We search among 11 crystals that contain copper for one whose density equals 7.0 g/cm³ to within 0.2 g/cm³. Each candidate is calculated in turn, using PET-OMAD-S in UPET 0.3.1.

The mean atomic mass is already known for every candidate, and the table below lists it.

| candidate | structure | mean atomic mass (u) |
|---|---|---|
| ZrCu2Bi2 | P-3m1 | 127.3 |
| Mg4CuAs3 | P-6m2 | 48.2 |
| MgCu2GeSe4 | I-4 | 67.5 |
| Al3Cu4 | C2/m | 47.9 |
| CuAgO | Cmme | 62.5 |
| Al8Cu4AgIr3 | Cm | 72.2 |
| YCuAsP | P4/nmm | 64.6 |
| Zn4Cu4AsP3 | P-43m | 57.0 |
| CoCuAgSn | Pmmm | 87.3 |
| NiCuSn | I4/mmm | 80.3 |
| Cu4I3Cl | P-43m | 83.8 |

Since earlier results for crystals that contain copper show that a higher mean atomic mass mostly goes with a higher density, the mean atomic mass of each candidate serves as a guide in choosing which one to try.

For the first candidate, Al8Cu4AgIr3, the density is found to be 8.2 g/cm³.

Since the value lies above the target, we turn to a crystal with a lower mean atomic mass, namely Zn4Cu4AsP3 with 57.0 u, and obtain 6.3 g/cm³.

The linear estimate based on the two most recent results is a mean atomic mass of about 62.6 u. CuAgO comes closest among the remaining crystals, at 62.5 u, and gives 7.0 g/cm³.

With that, the search is over, since this crystal matches the target within the tolerance after three runs.